For YTaO4 (P-4m2), the pressure is adjusted until the lattice parameter c comes to 5.1905 Å, within 0.0070 Å. The lattice parameter c is calculated with PET-OMAD-S in UPET. Runs are available only at 0, 2.5, 5, 7.5 and 10 GPa.

The first run, at 0 GPa, gives 5.3202 Å.

The last result was too high. The next setting was chosen on the side indicated by a known effect. That effect is that pressure usually shortens the lattice parameters. With 2.5 GPa, the value is 5.2841 Å.

From a straight line through the last two runs, the target lies at about 9.0 GPa. At 10 GPa, the nearest setting, the result is 5.1897 Å.

This is within the tolerance of the target, so the search stops.